Search among crystals of space group Pmn2_1 that contain phosphorus for a target maximum zone-centre phonon frequency without LO shift

The task is to find which of 8 crystals of space group Pmn2_1 that contain phosphorus has a maximum zone-centre phonon frequency without LO shift of 364 cm⁻¹, to within 10 cm⁻¹. The maximum zone-centre phonon frequency without LO shift is calculated for one candidate at a time with PBEsol in the unnamed code.

The table below lists the bulk modulus of every candidate, as obtained in earlier calculations.

| candidate | bulk modulus (GPa) |
|---|---|
| Al2AsP | 79.3 |
| IrGeP | 186.4 |
| LiBiPCl | 30.3 |
| FePI | 104.4 |
| B2PN | 228.2 |
| Ga2AsP | 76.8 |
| Al2PN | 119.1 |
| CuBiPCl | 46.1 |

For crystals of space group Pmn2_1 that contain phosphorus, previous results indicate that the maximum zone-centre phonon frequency without LO shift is mostly higher where the bulk modulus is higher. The choice of the next candidate follows this trend.

1. First candidate: IrGeP, giving a maximum zone-centre phonon frequency without LO shift of 461 cm⁻¹.
2. Being too high, this points towards a lower bulk modulus. The candidate Al2PN, with a bulk modulus of 119.1 GPa, gives 618 cm⁻¹.
3. The result for Al2PN does not follow the trend with bulk modulus, so the bulk modulus is clearly not all that counts. Since the value is too high, the search moves to a lower bulk modulus and takes CuBiPCl (46.1 GPa), which yields 363 cm⁻¹.

That identifies the crystal sought. The search is complete after three runs.